The target is a maximum atomic spin moment of 1.16 μB for HfVS4 (P-3m1), within 0.01 μB. To find the biaxial strain in the (0001) plane that gives it, runs with PBE+D3(BJ) in VASP 6.6.1 were made. Calculations can only be run at -2, -1, 0, +1 and +2 %.

At 0 %, the first run gives 1.10 μB.

Since the value is too low and the direction is not yet known, a second run follows at +1 %, giving 1.13 μB.

From a linear estimate through the last two runs, the target lies at about +2.0 %. The closest setting, +2 %, gives 1.16 μB.

Since the result falls within the tolerance of the target, the search ends.

The table below gives every run in the order of execution.

```
strain (%)  max. spin moment of an atom (μB)
0                                       1.10
1                                       1.13
2                                       1.16
```